The task is to find the thickness of a film with (11-20) faces at which TiSiC2 (P3m1) has an electron affinity of 3.04 eV, to within 0.02 eV. The electron affinity is calculated with HSEsol in VASP 6.6.1. All crystal structures had first been relaxed with PBEsol, and the calculations start from these. Keep in mind that the crystal can be computed at 4.9, 6.5, 8.1 and 9.7 Å only.

The search begins with a run at 6.5 Å, which gives 3.08 eV. This is too high, and a single run does not show which way to go, so a second run is made at 9.7 Å. It gives 2.98 eV.

The target lies between the results at 6.5 Å and 9.7 Å, so the next run is at 8.1 Å, between the two. It gives 3.03 eV. No more runs are needed, since this result is within the tolerance of the target.